**Worked exercise: setting the minimum direct gap of ZrS3 (P2_1/m) through the strain along [010] under uniaxial stress**

For ZrS3 (P2_1/m), the question was which strain along [010] under uniaxial stress would bring the minimum direct gap to 2.460 eV, within 0.030 eV. Runs with GLLB-SC in GPAW were made to settle it. The calculations started from structures that had been relaxed with r2SCAN+D3(BJ). The available settings were -3, -1.5, 0, +1.5 and +3 %, and no calculations were made between or beyond them.

The first run, at +1.5 %, gave 2.396 eV. Too low, but one run alone did not reveal which way to move. A run at 0 % followed and gave 2.266 eV. The last step went the wrong way, so the next run was made on the other side, at +3 %. It gave 2.473 eV. The value was within the tolerance of the target, which ended the search.